Target: mean nearest-neighbour distance of 2.3165 Å for NiPdSi2 (P2_1/m), within 0.0007 Å. Setting to vary: thickness of a film with (010) faces. Calculations with MACE-MPA-0 in MACE. Settings are limited to 5.1, 6.7, 8.4 and 10.1 Å. Other values cannot be run.

Run 1, at 5.1 Å, gives 2.3039 Å.

The first run used the setting at one end of the range. Its value was too low. Only settings on one side are left, so 8.4 Å is next. It gives 2.3161 Å.

This meets the target of 2.3165 Å. Done after two runs.